**Selecting among crystals that contain gallium by their bulk modulus**

The question addressed here is which of 12 crystals that contain gallium reaches a bulk modulus of 80.8 GPa, allowing a deviation of 4.0 GPa. Candidates were calculated singly with MACE-MPA-0 in MACE.

The table below gives, for each candidate, the mean nearest-neighbour distance obtained in earlier calculations.

```
candidate     structure  mean nearest-neighbour distance (Å)
Ga4In4As5P3        P3m1                               2.5059
GaCuW2O8             P2                               1.9246
GaIn5SbAs5           Cm                               2.6394
Ga2CuAgO4         P-6m2                               1.9768
AlGa2As2P            C2                               2.4161
Sr2GaAgO4        P4/mmm                               2.1592
GaCuTeSe             Cc                               2.4884
MgGa2In2CdO8         Cm                               2.0346
Lu2GaInO6         P-6m2                               2.0688
Sc2GaInO6         P-3m1                               2.0812
Li2TaVGa2S8        C2/m                               2.4047
Ga2CoNi            P4mm                               2.5050
```

Within crystals that contain gallium, the mean nearest-neighbour distance and the bulk modulus have mostly moved in opposite directions in earlier results, those with a larger mean nearest-neighbour distance having a lower bulk modulus. The next candidate is chosen accordingly.

The value obtained for Sc2GaInO6, the starting candidate, is 147.8 GPa.

As the result exceeds the target, the search moves to a larger mean nearest-neighbour distance. The next candidate, AlGa2As2P (2.4161 Å), yields 78.2 GPa.

This crystal meets the target within the tolerance and is the one sought.